I want the density of Ta2O5 (Pmmn) to come to 7.57 g/cm³, within 0.02 g/cm³, and I search for the biaxial strain in the (001) plane that achieves this with SevenNet-0 calculations in SevenNet. I can only run the calculations at -2.4, -1.2, 0, +1.2 and +2.4 %, so the answer must be picked from these settings.

The first calculation is at +1.2 %. It gives 7.25 g/cm³.

With the value too low, I look at what we know: stretching a crystal usually lowers its density. This points me to 0 %, and that run gives 7.41 g/cm³.

A straight line through the last two runs reaches the target at about −1.2 %. The nearest setting available is −1.2 %, and it gives 7.51 g/cm³.

Drawing a straight line through the last two results, I expect the target near −1.9 %. I run the closest available setting, −2.4 %, and get 7.61 g/cm³.

Neither −2.4 % nor −1.2 % gives a result within the tolerance, although they are neighbours and 7.57 g/cm³ lies between their results. There is no setting in between to try. The closest is −2.4 %, at 7.61 g/cm³, and a straight line between the two results suggests about −1.9 %.